Here we have 10 point defects in crystals that contain aluminium, and we want the one whose defect formation energy is 3.12 eV, within 0.10 eV. We'll compute defect formation energy candidate by candidate with r2SCAN in GPAW. For each candidate, the maximum shift of a host atom is already known from earlier calculations, as shown in the table.

\begin{tabular}{lrrr}
\hline
candidate & crystal structure & defect & max. shift of a host atom (Å) \\
\hline
AlGaInAs3 & P3m1 & As vacancy (next to 3 Al and 1 In), cell of 23 atoms & 0.9 \\
Al3GaSbAs3 & R3m & Ga vacancy, cell of 31 atoms & 0.6 \\
AlGa2As3 & Imm2 & As vacancy (next to 1 Al and 3 Ga), cell of 29 atoms & 0.6 \\
NaAlSi & P4/nmm & Na vacancy, cell of 23 atoms & 0.1 \\
Al2AsP & R3m & P vacancy, cell of 27 atoms & 0.5 \\
Al3SbAs2 & P3m1 & Al interstitial, cell of 25 atoms & 0.2 \\
AlGaCu & half-Heusler & Ga vacancy, cell of 23 atoms & 0.0 \\
AlP & wurtzite & P-on-Al antisite, cell of 36 atoms & 0.1 \\
AlCo & CsCl type & Co vacancy, cell of 31 atoms & 0.1 \\
AlIn2SbP2 & Imm2 & In-on-Al antisite, cell of 30 atoms & 0.2 \\
\hline
\end{tabular}

Here's a helpful pattern: among point defects in crystals that contain aluminium, the maximum shift of a host atom and the defect formation energy tend to rise together. A larger maximum shift of a host atom mostly means a higher defect formation energy.

1. First up is the As vacancy in AlGaInAs3: 3.80 eV.
2. Too high. Next is the Ga vacancy in Al3GaSbAs3, whose maximum shift of a host atom is smaller at 0.6 Å, and it gives 3.52 eV.
3. The value being too high, the search turns to the Al interstitial in Al3SbAs2, which has a smaller maximum shift of a host atom (0.2 Å). Its calculated value is 3.14 eV.

So the search stops here: this crystal is the one, found after three runs.